For Ti3Zn (Pmm2), the question is at which biaxial strain in the (001) plane the in-plane stress reaches -2.81 GPa, within 0.30 GPa. Calculations with PBEsol in GPAW 26.7.0 answer it one run at a time. The calculations can only be carried out at a fixed set of settings, namely -1.5, -0.75, +0.75 and +1.5 %.

We begin at +1.5 %, which gives 2.87 GPa. With the current result too high, physics offers a clear hint: more stretching needs more tensile stress. Following that hint, the search moves to +0.75 %, which gives 1.46 GPa. A linear estimate from the last two runs puts the target near -1.52 %. The nearest setting we can use is -1.5 %, and it yields -2.99 GPa. The target of -2.81 GPa has now been reached closely enough, and the search finishes after three runs.